The aim is to identify one of 10 crystals that contain silicon with a minimum direct gap of 2.45 eV, accurate to 0.10 eV, and revPBE calculations in GPAW are carried out candidate by candidate. The table below lists the formation energy of each candidate, taken from earlier calculations.

```json
[
  {"candidate": "ZnSiN2", "structure": "R3m", "formation energy (eV/atom)": -0.2816},
  {"candidate": "Si3N4", "structure": "Fd-3m", "formation energy (eV/atom)": -0.6971},
  {"candidate": "Si5Ge6Sn", "structure": "P-4m2", "formation energy (eV/atom)": 0.0628},
  {"candidate": "TiSiO4", "structure": "Cmmm", "formation energy (eV/atom)": -2.5266},
  {"candidate": "SiO2", "structure": "rutile", "formation energy (eV/atom)": -2.3201},
  {"candidate": "TiNiSi", "structure": "half-Heusler", "formation energy (eV/atom)": -0.7456},
  {"candidate": "Si3Ge", "structure": "Imm2", "formation energy (eV/atom)": 0.0316},
  {"candidate": "Si3Ge", "structure": "P2/m", "formation energy (eV/atom)": 0.0305},
  {"candidate": "ZrSiO4", "structure": "Cmmm", "formation energy (eV/atom)": -2.6145},
  {"candidate": "HfSiO4", "structure": "Cmmm", "formation energy (eV/atom)": -2.6371}
]
```

The choice of candidates was guided by earlier results for crystals that contain silicon, in which a higher formation energy is mostly accompanied by a smaller minimum direct gap. ZnSiN2 is taken as the first candidate and yields 0.51 eV. As the result falls short of the target, the search turns to a crystal with a lower formation energy, namely SiO2 (-2.3201 eV/atom), and obtains 4.69 eV. The value lies above the target, which points to a candidate whose formation energy is higher. For Si3N4, with -0.6971 eV/atom, the result is 3.34 eV. Taken together, the results obtained so far and the rule that guided the search place the desired crystal at a formation energy between -0.6971 eV/atom and -0.2816 eV/atom, yet none of the untried candidates falls within that window. The closest value came from Si3N4, at 3.34 eV.